The question is which biaxial strain in the (11-20) plane brings the minimum direct gap of YZn3As2P (P-6m2) to 0.64 eV, within 0.01 eV. Calculations with LDA in VASP 6.6.1 answer it. The set of possible settings is limited to 0, +0.75, +1.5 and +2.25 %.

Starting at 0 % yields 0.69 eV. The first setting lay at the edge of the range. The resulting value was too high. The search could only continue in one direction. It continued with +0.75 %. The value there is 0.66 eV. Fitting a straight line to the last two points puts the target at about +1.25 %. The run at +1.5 %, the nearest option, gives 0.63 eV. This meets the target of 0.64 eV within the tolerance. The search stops after three runs.

For reference, each run from the steps above is listed here in sequence.

```
strain (%)  minimum direct gap (eV)
0                              0.69
0.75                           0.66
1.5                            0.63
```